This search seeks the strain along [0001] under uniaxial stress for which Sc3InN4 (R-3m) has a minimum direct gap of 1.59 eV, with a tolerance of 0.01 eV. Each run is a PBEsol calculation performed in Quantum ESPRESSO. Within this study, a crystal can be evaluated at 0, +0.8, +1.6 and +2.4 % only.

The first run, at +0.8 %, gives 1.55 eV. The result lies below the target. To establish which way to proceed, the calculation is repeated at +1.6 %, with the result 1.51 eV. A linear estimate from the two latest runs gives approximately 0.00 %. The nearest available setting is 0 %, where the result is 1.59 eV. This value satisfies the tolerance, and the search therefore ends.

The following table summarises all runs in the sequence in which they were performed.

```
strain (%),minimum direct gap (eV)
0.8,1.55
1.6,1.51
0,1.59
```